The task is to locate the pressure for which the change in volume per atom of MgSnSeS (P-6m2) equals -10.69 %, with a tolerance of 0.50 %. All runs use rev-vdW-DF2 in VASP. Calculations are available only at 1.5, 3, 4.5 and 6 GPa, so the question can be answered only for these settings.

At 4.5 GPa, the initial calculation yields -14.35 %. The value is too low. Since one run alone does not indicate the direction, a second calculation follows at 3 GPa, yielding -11.01 %. This lies within the tolerance, and the search ends.